This search covers 11 crystals that contain arsenic and looks for a band gap of 0.640 eV within 0.050 eV, using WC as implemented in FLEUR MaX-R8.1 for one candidate after another. Keep in mind that the geometries were taken from a PBEsol relaxation done beforehand. Each candidate's mean atomic mass is known in advance and given below.

| candidate | structure | mean atomic mass (u) |
|---|---|---|
| B2SbAs | P-4m2 | 54.6 |
| CaZn2As2 | P-3m1 | 64.1 |
| Ca3AsF3 | Pm-3m | 36.0 |
| GaInAs2 | R3m | 83.6 |
| Al2SbAs | P-4m2 | 62.7 |
| AlInAsP | P3m1 | 61.9 |
| GaIn2As2P | Immm | 80.0 |
| GaInAsP | Pm | 72.6 |
| Y2AsBr3 | P4/mmm | 82.1 |
| Al2SbAs | P3m1 | 62.7 |
| Al2In2SbAsP2 | Pmm2 | 67.8 |

Earlier results tell us that for crystals that contain arsenic, the band gap is mostly smaller when the mean atomic mass is higher. That guides the choice here.

First up is GaInAs2, with a result of 0.000 eV.

Since we fell short, we look for a lower mean atomic mass. GaInAsP, at 72.6 u, gives 0.208 eV.

A straight line through the last two results puts the target at a mean atomic mass of about 49.8 u. Of the candidates left, B2SbAs comes nearest (54.6 u), and it gives 0.747 eV.

A linear estimate from the last two results points to a mean atomic mass of about 58.2 u. The closest remaining candidate is AlInAsP, at 61.9 u. It gives 1.140 eV.

With AlInAsP we went further from the target instead of closer. The mean atomic mass clearly does not decide everything, but we continue. To bring the value down we choose a higher mean atomic mass: Al2In2SbAsP2 has 67.8 u and gives 0.644 eV.

That is close enough to 0.640 eV, and this crystal is the one we were after.